Here the candidates are 12 crystals with the rock-salt structure, and the target is a minimum direct gap of 2.5 eV within 0.2 eV. We compute it with TPSS in VASP for one crystal at a time.

The table lists the mean atomic mass of the candidates, which is known in advance.

\begin{tabular}{lr}
\hline
candidate & mean atomic mass (u) \\
\hline
YbSe & 126.0 \\
CaO & 28.0 \\
BaTe & 132.5 \\
PbSe & 143.1 \\
BaSe & 108.2 \\
SrSe & 83.3 \\
PbTe & 167.4 \\
BaO & 76.7 \\
SrTe & 107.6 \\
KI & 83.0 \\
AlN & 20.5 \\
MgO & 20.2 \\
\hline
\end{tabular}

Among crystals with the rock-salt structure, a higher mean atomic mass has so far mostly gone with a smaller minimum direct gap. This guides the choice of the next candidate. We start with PbTe and obtain 0.9 eV. The result is below target, so BaSe, with a lower mean atomic mass of 108.2 u, is next. It gives 2.3 eV. This is the crystal that meets the target of 2.5 eV, so the search is complete.